Finding the biaxial strain in the (100) plane that gives HfPtS4 (P2/m) a chosen maximum zone-centre phonon frequency without LO shift

The task is to find the biaxial strain in the (100) plane at which HfPtS4 (P2/m) has a maximum zone-centre phonon frequency without LO shift of 348.0 cm⁻¹, within 0.4 cm⁻¹, using SevenNet-0+D3(BJ) in SevenNet 0.13.0. Calculations are available only at -3.6, -2.4, -1.2 and 0 %.

Starting at 0 %, the value is 339.9 cm⁻¹. Too low at the end of the range: the first run leaves only one side to search. Running −1.2 % next gives 343.3 cm⁻¹. A straight line through the last two runs reaches the target at about −2.9 %. The nearest available setting, −2.4 %, gives 346.1 cm⁻¹. A linear estimate from the last two runs puts the target near −3.2 %. The closest available setting is −3.6 %, which gives 347.9 cm⁻¹. The search therefore ends, since the result is within the tolerance.